**Which of the crystals of space group C2 has the desired Young's modulus?**

Which of the 12 crystals of space group C2 has a Young's modulus within 5 GPa of 24 GPa? I calculated the candidates in turn with PBEsol, using the unnamed code.

The table below gives the volume per atom of the candidates, taken from earlier calculations.

```
candidate     volume per atom (Å³)
ZnAg2SiSe2S2                  21.7
Lu4SO5                        14.9
LaYNb2O8                      12.8
Si2SnO6                       14.1
LuScSi2O7                     11.9
YScTa2O8                      11.5
GeSn3S8                       26.7
Mg2Ge2As3P                    23.9
Lu4S5O                        21.1
Si3SnO8                       15.6
Fe2TeSO8F2                    12.9
Ga2Cu2TeS3                    20.2
```

The choice of the next candidate is guided by earlier results for crystals of space group C2, in which a larger volume per atom mostly coincided with a lower Young's modulus.

1. The first candidate is LuScSi2O7, with a calculated Young's modulus of 178 GPa.
2. The value is too high. Moving to a larger volume per atom, the next candidate was GeSn3S8, with 26.7 Å³, and it gave 21 GPa.

This crystal is therefore the one that was sought.